Choosing the thickness of a film with (110) faces that gives AlAs (zinc blende) its target ionisation energy

Problem: at which thickness of a film with (110) faces does the ionisation energy of AlAs (zinc blende) reach 5.317 eV, to within 0.001 eV? This is answered by calculations with PBE in GPAW. The runs are restricted to 4.1, 10.1, 16.2 and 22.3 Å, and no other settings are available.

We start at 22.3 Å and obtain 5.314 eV. Since the first run was already at an end of the range and came out too low, all remaining settings lie on one side. 16.2 Å is next and gives 5.317 eV. The target of 5.317 eV is met at 16.2 Å (5.317 eV), after two runs.